Density of CaMgF4 (Cmc2_1) as a function of pressure

For CaMgF4 (Cmc2_1), the pressure is varied until the density is within 0.030 g/cm³ of 3.335 g/cm³. All runs use PBE in VASP 6.6.1. No runs are provided outside the set 0, 4, 8 and 16 GPa.

The first run, at 0 GPa, gives 3.004 g/cm³. The current value is too low. Since pressure raises the density, the next setting is 8 GPa, which gives 3.317 g/cm³. This is within the tolerance, and the search ends.